The aim is to find, among 10 crystals of two elements, a crystal whose elastic constant C44 comes to 30.9 GPa within 6.0 GPa. The elastic constant C44 of one candidate at a time is calculated with LAK in VASP 6.6.1.

Earlier calculations give the volume per atom of each candidate, and these values are listed in the following table.

```
candidate           volume per atom (Å³)
Si3Ge (P-4m2)                     21.223
AlSb (zinc blende)                30.771
AlNi (CsCl type)                  12.104
AlSb (wurtzite)                   30.779
AlP (wurtzite)                    20.772
TaC (rock salt)                   11.341
GaP (wurtzite)                    21.007
FeSi (P2_13)                      10.913
LiMg (CsCl type)                  20.026
GaP (zinc blende)                 20.999
```

For crystals of two elements, earlier results show that the volume per atom and the elastic constant C44 mostly move in opposite directions, with a larger volume per atom usually meaning a lower elastic constant C44. This pattern guided which candidates were tried.

The search starts with GaP (wurtzite), whose elastic constant C44 comes out at 56.4 GPa. Since the value lies above the target, the search moves to a larger volume per atom and takes Si3Ge (21.223 Å³), which yields 83.2 GPa. With Si3Ge, the result moved the wrong way despite the rule of thumb, so other factors besides the volume per atom play a part. The search is continued. Being above the target, this calls for a larger volume per atom. The next candidate is therefore AlSb (zinc blende), whose volume per atom of 30.771 Å³ leads to 42.4 GPa. To bring the value down, the search turns to AlSb (wurtzite), which has a larger volume per atom of 30.779 Å³. Its result is 27.2 GPa. That result matches the target of 30.9 GPa, so this crystal is the one that was sought.